This search looks among 13 films with (110) faces for one whose ionisation energy is 4.712 eV within 0.200 eV, calculating candidates one by one with LAK in VASP. All structures had previously been relaxed with r2SCAN, a different method from the one used for the properties.

The table below gives the band gap of each candidate, taken from earlier calculations.

| candidate | crystal structure | film | band gap (eV) |
|---|---|---|---|
| BeSiAs2(110) | I-42d | 11.3 Å | 0.867 |
| Ca2AuBi(110) | Heusler | 10.6 Å | 0.239 |
| InAs(110) | zinc blende | 8.6 Å | 1.316 |
| RbNaF2(110) | P4/mmm | 13.2 Å | 5.223 |
| Cs2PtBr6(110) | Fm-3m | 15.0 Å | 1.722 |
| CaC2(110) | I4/mmm | 13.5 Å | 1.966 |
| HfSnO4(110) | I4_1md | 4.8 Å | 2.959 |
| TaAlO4(110) | I4_1md | 6.9 Å | 4.056 |
| InSb(110) | zinc blende | 6.9 Å | 0.473 |
| SrCaTe2(110) | P4/mmm | 12.9 Å | 2.351 |
| SnPbTe2(110) | P4/mmm | 6.4 Å | 0.918 |
| AlN(110) | zinc blende | 15.5 Å | 3.295 |
| SrSe(110) | rock salt | 8.8 Å | 2.388 |

The choice of candidates was guided by earlier results for films with (110) faces, in which a larger band gap mostly came with a higher ionisation energy.

The search starts with InAs(110), for which the ionisation energy is 5.205 eV.

The result is above the target, so BeSiAs2(110), with a smaller band gap of 0.867 eV, is calculated next and gives 5.500 eV.

Against the rule of thumb, the step to BeSiAs2(110) moved the result away from the target. The band gap is therefore not all that matters, and we carry on. With the result too high, the search moves to Ca2AuBi(110), whose band gap of 0.239 eV is smaller, and obtains 3.379 eV.

From the last two results, a linear estimate suggests a band gap of about 0.634 eV. Among the remaining crystals, InSb(110) (0.473 eV) lies nearest and gives 4.747 eV.

Since this result lies within the tolerance, the crystal is the one sought, and no further candidates were needed.